This search covers 9 crystals of space group Pmmm that contain nitrogen and targets a longitudinal speed of sound of 7.9 km/s within 0.1 km/s. The longitudinal speed of sound is calculated for each candidate in turn, with PBEsol in the unnamed plane-wave code. From earlier calculations, the candidates have the following values of mean nearest-neighbour distance.

```
candidate  mean nearest-neighbour distance (Å)
Hf3VN4                                  2.1878
Hf3NbN4                                 2.2197
Sc3InN4                                 2.2349
ZrHf3N4                                 2.2449
Li5MoAsPN                               2.1655
ZrHfTi2N4                               2.1851
Sc3AlN4                                 2.1555
Ti3MoN4                                 2.0942
Ti3NbN4                                 2.1030
```

Among crystals of space group Pmmm that contain nitrogen, a larger mean nearest-neighbour distance has mostly gone with a lower longitudinal speed of sound in earlier results. We use this to pick candidates.

ZrHf3N4 comes first, and its longitudinal speed of sound is 6.4 km/s.

The result is below the target. Next is ZrHfTi2N4, with a smaller mean nearest-neighbour distance of 2.1851 Å, giving 7.9 km/s.

The search ends here, since this crystal is the one that matches 7.9 km/s.